Goal: a lattice parameter c of 11.075 Å for Hf2WSiC4 (P3m1), within 0.004 Å, set by pressure. All runs are r2SCAN calculations in VASP 6.6.1. The available settings are limited to 0, 2, 4 and 6 GPa. No other values can be run.

Run 1 is at 0 GPa: 11.105 Å. The current value is too high, and pressure usually shortens the lattice parameters. The search therefore moves to 2 GPa. The result there is 11.075 Å. The result lies within the tolerance, and no further runs are needed.